### Finding the pressure that gives GaN (wurtzite) a target lattice parameter c

For GaN (wurtzite), find the pressure that gives a lattice parameter c of 5.1381 Å, to within 0.0040 Å. You compute each setting with Tersoff in LAMMPS. You can run the calculation only at 0, 2.5, 5, 7.5 and 10 GPa.

Run one uses 0 GPa and returns 5.1944 Å.

The current value is too high. From physics we know that pressure usually shortens the lattice parameters, so 5 GPa is the sensible next choice. It yields 5.1551 Å.

From a linear estimate, the target lies at about 7.2 GPa. You run the nearest setting, 7.5 GPa, which gives 5.1370 Å.

The value is within the tolerance, and the search ends after three runs.